A target minimum direct gap among crystals that contain magnesium

Here we search 13 crystals that contain magnesium for one whose minimum direct gap comes to 4.43 eV within 0.10 eV. Calculations with PBE in VASP 6.6.1 are run for one candidate at a time. Before these calculations, the structures had been relaxed with another method, PBEsol. To guide the search, we can use the mean atomic mass of each candidate, which is already known and given in the table.

| candidate | mean atomic mass (u) |
|---|---|
| Mg6SnO7 (R-3m) | 26.90 |
| MgSiO3 (C2/m) | 20.08 |
| MgZnAl4O8 (F-43m) | 23.26 |
| MgZnGa4O8 (F-43m) | 35.47 |
| MgZnTe2 (R3m) | 86.22 |
| MgZnIn4O8 (F-43m) | 48.35 |
| MgZn3Te4 (P6_3mc) | 91.36 |
| BaCaMg4Bi4 (P2/m) | 111.05 |
| MgO2 (R-3m) | 18.77 |
| MgZr2PbS6 (Pmm2) | 60.63 |
| MgZnTe2 (P-4m2) | 86.22 |
| Sr2MgB2Se6 (C2/m) | 63.18 |
| MgZnTl2H6 (Fm-3m) | 50.45 |

Among crystals that contain magnesium, earlier results show that the minimum direct gap is mostly smaller when the mean atomic mass is higher. This guided which candidate we tried. We begin the search with MgZn3Te4 and obtain a minimum direct gap of 1.48 eV. That is too low. The next candidate should have a lower mean atomic mass, so we choose MgZnAl4O8, with 23.26 u, and obtain 4.47 eV. This crystal fulfils the target of 4.43 eV. It is the one we were looking for, found after two runs.